For Ti5NiPd2Si8 (Pm), the biaxial strain in the (001) plane that brings the mean nearest-neighbour distance to 2.424 Å within 0.002 Å was sought through calculations with PBEsol in VASP 6.6.1. Only the values -2, -1, 0, +1 and +2 % can be sampled in the calculations.

The search was begun at 0 %, where 2.440 Å was obtained.

Because stretching a crystal usually moves its atoms apart, a value that is too high indicates on which side the next setting should lie. Accordingly, −2 % was tried, with a result of 2.425 Å.

As this falls within the tolerance, no further settings were examined.